**Search for a target maximum zone-centre phonon frequency without LO shift among crystals of space group Amm2**

Calculations with PET-MAD-S 1.6 in UPET were used to find which of 13 crystals of space group Amm2 has a maximum zone-centre phonon frequency without LO shift of 415.81 cm⁻¹, within 20.00 cm⁻¹. We calculated one candidate at a time.

Previous calculations give the mean nearest-neighbour distance of all candidates. They are summarised in the table that follows.

| candidate | mean nearest-neighbour distance (Å) |
|---|---|
| CsNa2S3 | 2.580 |
| Ti4Cu3Ag | 2.612 |
| Al4Ag3 | 2.704 |
| Ta2NbAsO10 | 1.810 |
| AlGa3SbP3 | 2.403 |
| CsPbIBr2 | 3.245 |
| In3BiAs3P | 2.657 |
| Mg3Cu5 | 2.578 |
| In5PS4Cl2 | 2.567 |
| Ca4Bi2PN | 2.726 |
| Nb3V2CN4 | 2.161 |
| NaScBi2Sb2 | 3.118 |
| SrCa3Zn2P4 | 2.471 |

Among crystals of space group Amm2, a larger mean nearest-neighbour distance mostly goes with a lower maximum zone-centre phonon frequency without LO shift, according to earlier results. We use this to guide the search.

1. For the first candidate, Nb3V2CN4, the maximum zone-centre phonon frequency without LO shift came out as 638.92 cm⁻¹.
2. With the result above the target, we turned to SrCa3Zn2P4, whose mean nearest-neighbour distance of 2.471 Å is larger. It yielded 427.82 cm⁻¹.

It is therefore the crystal that was looked for. The search required two runs.